Finding the thickness of a film with (001) faces at which VNi2 (Immm) reaches a given density of states near the Fermi level

I looked for the thickness of a film with (001) faces at which the density of states near the Fermi level of VNi2 (Immm) comes to 1.435 states/eV per atom, within 0.050 states/eV per atom, using PBEsol in SIESTA. The available settings for runs are 3.8, 7.5, 11.3 and 15 Å, and no others.

I started at 11.3 Å, which gives 1.204 states/eV per atom. This is below the target, and the direction is not yet known. A second run at 7.5 Å gives 1.407 states/eV per atom. That is within the tolerance of the target, so the search ends here.